Calculations with PBE in VASP are used to locate the strain along [0001] under uniaxial stress at which the transverse strain of Ti5Al2C3 (R-3m) equals -0.16 % to within 0.02 %. Runs are available only at -1, -0.5, +0.5 and +1 %.

Run 1 at +0.5 %: -0.08 %. The current value is too high, and a crystal that is stretched in one direction usually shrinks across it. This points to +1 % as the next setting. It gives -0.16 %. Result: +1 %, with -0.16 %, meets the target of -0.16 %.